PBEsol calculations in GPAW 26.7.0, done one candidate at a time, are used to find which of 11 films that contain silicon has an ionisation energy within 0.200 eV of 7.973 eV. For each candidate, the mean nearest-neighbour distance is available from earlier calculations:

| candidate | crystal structure | film | mean nearest-neighbour distance (Å) |
|---|---|---|---|
| SiGeN2O(010) | Cc | 8.5 Å | 1.69 |
| SiGe2Cl(001) | – | 10 Å, H-capped, Cl at the surface | 2.26 |
| ZrSiC2(10-10) | P6_3mc | 14.2 Å | 1.94 |
| SiGe2Br(001) | – | 10 Å, H-capped, Br at the surface | 2.34 |
| Si3Ge2C3(110) | Fmm2 | 4.7 Å | 1.89 |
| Si2GeN4(010) | P2_1/m | 7.4 Å | 1.72 |
| Mg2Si(110) | antifluorite | 4.5 Å | 2.68 |
| SiGeO4(001) | P2_1 | 14.0 Å | 1.66 |
| Si3GeBr(010) | – | 13 Å, H-capped, Br at the surface | 2.32 |
| Si2C(110) | Imma | 5.1 Å | 1.82 |
| SnSiO4(110) | C222_1 | 5.1 Å | 1.71 |

For films that contain silicon, earlier results suggest that the ionisation energy is mostly lower where the mean nearest-neighbour distance is larger. We use this as a guide.

1. ZrSiC2(10-10) is the first candidate. Its result is 3.237 eV.
2. The result lies below the target, so we pick SiGeO4(001), whose mean nearest-neighbour distance of 1.66 Å is smaller. Its result is 8.065 eV.

This crystal meets the target within the tolerance, and no further candidates need to be checked.